**The minimum direct gap of crystals of space group Cm and the choice of a crystal**

We now seek, among 11 crystals of space group Cm, a crystal with a minimum direct gap of 0.90 eV, allowing 0.06 eV. The minimum direct gap is obtained with r2SCAN in VASP 6.6.1 for one candidate after another. Before these calculations were made, the structures were relaxed with rev-vdW-DF2, a different method. Before any calculation, we have the mean atomic mass of each candidate, as listed below.

| candidate | mean atomic mass (u) |
|---|---|
| Mg2GePbO4 | 49 |
| PtSn2Se5S | 95 |
| Ge3Pb5O8 | 86 |
| AlB4PN4 | 16 |
| ZnPb3O4 | 94 |
| GeSn7O8 | 64 |
| Mo4Te7S | 109 |
| MgGeO2 | 32 |
| MgSnO2 | 44 |
| ZnGeSn2O4 | 55 |
| Mg3GeO4 | 26 |

Among crystals of space group Cm, a higher mean atomic mass has mostly gone together with a smaller minimum direct gap in earlier results, and the search makes use of this. For ZnPb3O4, the first candidate, the calculation gives a minimum direct gap of 1.09 eV. The result lies above the target. We therefore turn to a crystal with a higher mean atomic mass, namely Mo4Te7S (109 u), and obtain 0.87 eV. The search ends with Mo4Te7S, whose value of 0.87 eV is close enough to 0.90 eV. It took two runs.